Crystals that contain zinc: locating a target effective electron mass

This entry seeks, among 12 crystals that contain zinc, one with an effective electron mass of 0.17 mₑ, within 0.01 mₑ. The effective electron mass is calculated for one candidate at a time with revPBE+D3(BJ) in CP2K. Each candidate's band gap, taken from earlier calculations, is shown in the following table.

```
candidate      structure  band gap (eV)
Rb4ZnAsP             R3m           0.83
ZnSiN2              P3m1           0.86
Zn3CdF8             C2/m           3.18
Zn3CdO4               Pm           0.41
MgZnCd2Te4           I-4           1.34
Zn3N2O8           P2_1/c           2.96
Ca10ZnCdO12         C2/m           3.24
ZnSnP2             I-42d           1.05
Zn2Cd3SeS4           R3m           0.72
ZnCdTe2              R3m           0.84
Cs4ZnAsP             R3m           0.92
ZnTe         zinc blende           1.41
```

In earlier results for crystals that contain zinc, crystals whose band gap is larger mostly had a larger effective electron mass. The search follows this rule within the family.

The search opens with Cs4ZnAsP, whose effective electron mass comes out as 0.29 mₑ. Since the result exceeds the target, Zn2Cd3SeS4 follows, its band gap being smaller at 0.72 eV. The result is 0.13 mₑ. The last two points, taken on a straight line, suggest a band gap of about 0.77 eV. The best remaining match is Rb4ZnAsP, with 0.83 eV, and its result is 0.26 mₑ. After three runs, the search ends without a match. The guiding rule and the values obtained place the band gap of the wanted crystal between 0.72 eV and 0.83 eV, yet no candidate left untried has a value in this interval. Closest was Zn2Cd3SeS4, with 0.13 mₑ.